### Among crystals that contain selenium: a crystal with a specified elastic constant C11

Target: an elastic constant C11 of 71 GPa, within 2 GPa, among 12 crystals that contain selenium. Each candidate is calculated in turn using PET-OMat-S in UPET. Earlier calculations supply the volume per atom for the candidates, tabulated here.

```
candidate	structure	volume per atom (Å³)
LiAgSe	half-Heusler	20.6
In6TeSe2S12	I4/m	26.8
Mg2Zn5CdSe8	R3m	25.2
MgSc4MnSe8	F-43m	25.1
Cu8Se3S5	P3m1	18.7
K3SeF	Pm-3m	27.7
NbCu3Se3S	R3m	22.5
K5CuSe3	P-62m	36.4
BeSnSe2	R-3m	20.7
Sn4Te3Se	P4/mmm	31.7
Zn2Be2SeS3	P3m1	18.1
Hg5TeSe4	I-4m2	32.0
```

The choice is guided by earlier results for crystals that contain selenium: where the volume per atom is larger, the elastic constant C11 is mostly lower.

A first calculation, for Hg5TeSe4, gives 64 GPa. That is too low. The next candidate has a smaller volume per atom: Sn4Te3Se (31.7 Å³), which gives 65 GPa. The last result is too low, so a crystal with a smaller volume per atom comes next: K3SeF, at 27.7 Å³. It gives 49 GPa. The result for K3SeF moved away from the target, against the rule of thumb, so the volume per atom is not all that counts. The search continues. As the value is below the target, NbCu3Se3S is chosen next for its smaller volume per atom of 22.5 Å³. It yields 66 GPa. Drawing a straight line through the last two points gives a volume per atom of roughly 21.0 Å³. Nearest among the rest is BeSnSe2 (20.7 Å³), yielding 72 GPa. That matches the target of 71 GPa within the tolerance, so this is the crystal looked for, found after five runs.